Choosing the biaxial strain in the (001) plane at which ScAl3 (Cu3Au type) attains a required maximum zone-centre phonon frequency without LO shift

This section looks for the biaxial strain in the (001) plane at which the maximum zone-centre phonon frequency without LO shift of ScAl3 (Cu3Au type) comes to 347 cm⁻¹ (to within 1 cm⁻¹). The calculations use PET-OMat-S in UPET 0.3.1. Calculations can be run only at the following settings: -1.5, -0.75, 0, +0.75 and +1.5 %.

The search starts at 0 %. The result there is 329 cm⁻¹. This is below the target. With only one result, the direction is not yet known, so a second run at +0.75 % is needed. It yields 326 cm⁻¹.

The direction was wrong, so we try -0.75 %, on the opposite side. The result is 338 cm⁻¹. From the last two runs, a linear estimate places the target near -1.88 %. The run at -1.5 %, the nearest available, yields 347 cm⁻¹. Since this is close enough to 347 cm⁻¹, the search ends at this point.